The search seeks, among 8 crystals of space group Pc, one with a band gap of 0.905 eV to within 0.100 eV, calculating each candidate in turn with PBEsol in VASP. The mean atomic mass of each candidate is already known:

| candidate | mean atomic mass (u) |
|---|---|
| MgZnPI | 62 |
| Ga3InO6 | 42 |
| HfNbO4 | 56 |
| AlGaIn2N4 | 48 |
| Al3InO6 | 29 |
| GaInAsN | 68 |
| MgZnSi2N4 | 25 |
| Nb4SbAsN2 | 75 |

For crystals of space group Pc, earlier results indicate that the band gap mostly falls as the mean atomic mass rises: a higher mean atomic mass usually means a smaller band gap. This informs the selection.

Starting with Nb4SbAsN2, the result is 0.000 eV. Since the value is too low, MgZnPI follows, with its lower mean atomic mass of 62 u. The result is 0.835 eV. This meets the target of 0.905 eV within the tolerance, so the crystal is the one looked for.